Screening crystals that contain oxygen by effective hole mass

Target: an effective hole mass of 1.14 mₑ, within 0.05 mₑ. Candidates: 8 crystals that contain oxygen. Method: EV93 in VASP, one candidate per run. Before these calculations, all structures had been relaxed with r2SCAN.

For each candidate, the minimum direct gap from earlier calculations is as follows:

```json
[
  {"candidate": "CuAgBi2O4", "structure": "P-6m2", "minimum direct gap (eV)": 1.56},
  {"candidate": "CaLa2SiO6", "structure": "R-3", "minimum direct gap (eV)": 4.08},
  {"candidate": "TiRuO3", "structure": "R3c", "minimum direct gap (eV)": 0.55},
  {"candidate": "InSb2BrO4", "structure": "P4/mmm", "minimum direct gap (eV)": 2.06},
  {"candidate": "Ca4Bi2O", "structure": "I4/mmm", "minimum direct gap (eV)": 1.17},
  {"candidate": "Ti2SiGeO8", "structure": "I-4m2", "minimum direct gap (eV)": 2.81},
  {"candidate": "SiGeSn2O8", "structure": "I-4m2", "minimum direct gap (eV)": 2.14},
  {"candidate": "Mg2GaIn3O8", "structure": "R-3m", "minimum direct gap (eV)": 2.57}
]
```

Among crystals that contain oxygen, earlier results link a larger minimum direct gap to a larger effective hole mass in most cases. The search uses this. The first candidate is CaLa2SiO6, with an effective hole mass of 1.58 mₑ. A smaller minimum direct gap should lower the result, so Ti2SiGeO8 (2.81 eV) follows and gives 2.10 mₑ. Contrary to the rule, the result for Ti2SiGeO8 is further from the target. Other factors besides the minimum direct gap play a part, and the search proceeds. Since the result lies above the target, CuAgBi2O4 comes next, with a smaller minimum direct gap of 1.56 eV. Its value is 1.81 mₑ. Too high, so the search moves to a smaller minimum direct gap and takes TiRuO3 (0.55 eV), which yields 1.11 mₑ. With this result, the crystal sought is found after four runs.